This section searches for the biaxial strain in the (001) plane at which WSe3 (P-42_1m) has a minimum direct gap of 0.604 eV, within 0.005 eV. The runs use r2SCAN in VASP. The geometries come from an earlier relaxation with PBE+D3(BJ). The data set covers -0.8, 0, +0.8 and +1.6 % and no intermediate settings.

First, at 0 %: 0.544 eV. One run cannot show the direction, and this one came out too low. The next run, at −0.8 %, gives 0.514 eV. A linear estimate from the previous two runs gives about +1.60 %. Next comes +1.6 %, the nearest available setting, with 0.606 eV. That result is close enough to 0.604 eV, and the search stops after three runs.